Screening crystals that contain oxygen for a particular band gap

Calculations with r2SCAN+SOC in the unnamed code are used to identify which of 13 crystals that contain oxygen reaches a band gap of 3.8 eV, within 0.2 eV. The candidates are treated one at a time. The crystal structures used here had previously been relaxed with r2SCAN. The candidates are listed below together with their mean atomic mass, which is known beforehand.

```
candidate  structure  mean atomic mass (u)
Si2GeO6         C222                    25
ScAlSb2O6        R3m                    41
CsO2          I4/mmm                    55
LiTaO3           R3c                    47
TiWO5         Pmn2_1                    45
La2Ti2O7      Cmc2_1                    44
CuPbAsO4         P-1                    59
CoPtO2          R-3m                    72
Lu2Si2O7        C2/m                    47
TiNb2WO8          Cm                    45
KLaNb2O6      P4/mmm                    46
Al2O3         Pna2_1                    20
TiWO4          I-4m2                    49
```

Previous results for crystals that contain oxygen reveal that the mean atomic mass and the band gap tend to move in opposite directions, those with a higher mean atomic mass mostly having a smaller band gap. This helps to narrow the search.

The first candidate is TiWO4, whose band gap comes out as 0.0 eV.

Too low, then. Moving to a lower mean atomic mass leads to Si2GeO6 (25 u), for which the calculation returns 5.4 eV.

With the value above the target, ScAlSb2O6 is chosen for its higher mean atomic mass of 41 u. Its result is 3.7 eV.

The result identifies this crystal as the one sought, which concludes the search.